## Pressure as a route to a target mean nearest-neighbour distance in AlInCu2O4 (P2/m)

The aim is to find the pressure at which AlInCu2O4 (P2/m) has a mean nearest-neighbour distance of 1.8746 Å, within 0.0006 Å. Each run is a PBEsol calculation in ABINIT 10.8.3. The search is limited to the settings 0, 1.5, 3 and 4.5 GPa, since runs are possible there and nowhere else.

The first run, at 0 GPa, gives 1.8793 Å. So far the result is too high. It is known that pressure usually brings the atoms closer together. This points to 1.5 GPa as the next setting, which gives 1.8748 Å. This is within the tolerance, and the search ends after two runs.